Adjustment of pressure to meet a mean nearest-neighbour distance specification for SnBiSbS4 (I-4m2)

Question: at which pressure does the mean nearest-neighbour distance of SnBiSbS4 (I-4m2) reach 2.7484 Å, within 0.0010 Å? Calculations with PBE in VASP are used to answer it. Runs are available only at 0, 1, 2 and 3 GPa.

The first run, at 0 GPa, gives 2.7756 Å. The value so far is too high. Since pressure usually brings the atoms closer together, the next run moves to 2 GPa, which gives 2.7596 Å. A straight line through the last two runs reaches the target at about 3.4 GPa. The nearest available setting is 3 GPa, which gives 2.7481 Å. That is within tolerance of the target, so the search stops here.